Solution sheet: shear strain between [010] and [100] and the mean nearest-neighbour distance of CoGe (C2/m)

For CoGe (C2/m), the mean nearest-neighbour distance should be 2.3997 Å, within 0.0010 Å. Which shear strain between [010] and [100] gives this? PBE calculations in CP2K 2026.2 are used to find out. The choice of setting is limited to 0, +1.5, +3 and +4.5 %.

First run: 0 %. Result: 2.4075 Å.

The first value was too high, and it came from an end setting. Only one direction is open. The next run uses +1.5 % and gives 2.3999 Å.

This is within the tolerance. The search ends.